The aim was to find which of 10 crystals of space group P6/mmm has a longitudinal speed of sound of 7.5 km/s to within 0.3 km/s. Candidates were calculated one after another with VASP 6.6.1 at the LDA level.

Earlier calculations provide the mean nearest-neighbour distance for every candidate. These values are given below.

```
candidate  mean nearest-neighbour distance (Å)
WO3                                      1.897
AlB2                                     1.934
Hf                                       2.879
TiB2                                     1.936
In2Ni3Au                                 2.552
Zr                                       2.925
NbB2                                     1.990
Ti                                       2.634
BaLi5                                    3.090
HfB2                                     2.023
```

The choice of the next candidate was based on earlier results for crystals of space group P6/mmm, according to which a larger mean nearest-neighbour distance is mostly accompanied by a lower longitudinal speed of sound. The first candidate was Ti, for which a longitudinal speed of sound of 6.4 km/s was obtained. As the value was too low, HfB2 was taken next because of its smaller mean nearest-neighbour distance of 2.023 Å. A value of 7.4 km/s was obtained. With this value, the crystal sought was found, and no further candidates were examined.